A target minimum direct gap among crystals of two elements

We search among 10 crystals of two elements for one with a minimum direct gap of 2.87 eV within 0.20 eV, computing one candidate at a time with HSE06@PBE in GPAW 26.7.0. The structures come from a prior relaxation with rev-vdW-DF2. The mean atomic mass is already known for every candidate. The table lists it:

```json
[
  {"candidate": "PbI2", "structure": "Cmce", "mean atomic mass (u)": 153.67},
  {"candidate": "Sb2O3", "structure": "Pccn", "mean atomic mass (u)": 58.30},
  {"candidate": "BAs", "structure": "zinc blende", "mean atomic mass (u)": 42.87},
  {"candidate": "HgBr2", "structure": "P4_2/nmc", "mean atomic mass (u)": 120.13},
  {"candidate": "GaTe", "structure": "P-6m2", "mean atomic mass (u)": 98.66},
  {"candidate": "KI", "structure": "Cmcm", "mean atomic mass (u)": 83.00},
  {"candidate": "GeF2", "structure": "Pnma", "mean atomic mass (u)": 36.88},
  {"candidate": "GeO", "structure": "Cmc2_1", "mean atomic mass (u)": 44.31},
  {"candidate": "SnC", "structure": "P-6m2", "mean atomic mass (u)": 65.36},
  {"candidate": "LiCl", "structure": "I4/mmm", "mean atomic mass (u)": 21.20}
]
```

Among crystals of two elements, a higher mean atomic mass has mostly gone together with a smaller minimum direct gap in earlier results, and the search makes use of this.

1. We begin with LiCl and find 7.20 eV.
2. To lower the result, we pick HgBr2, whose mean atomic mass is higher at 120.13 u. The calculation gives 2.36 eV.
3. The last two results define a line that meets the target at a mean atomic mass of roughly 109.71 u. We choose GaTe, with 98.66 u, and get 1.03 eV.
4. Against the rule of thumb, GaTe takes us further from the target, so the mean atomic mass alone does not decide. The search goes on. To raise the result, we pick Sb2O3, whose mean atomic mass is lower at 58.30 u. The calculation gives 2.84 eV.

The value meets the target of 2.87 eV within the tolerance, so this crystal is the one we want.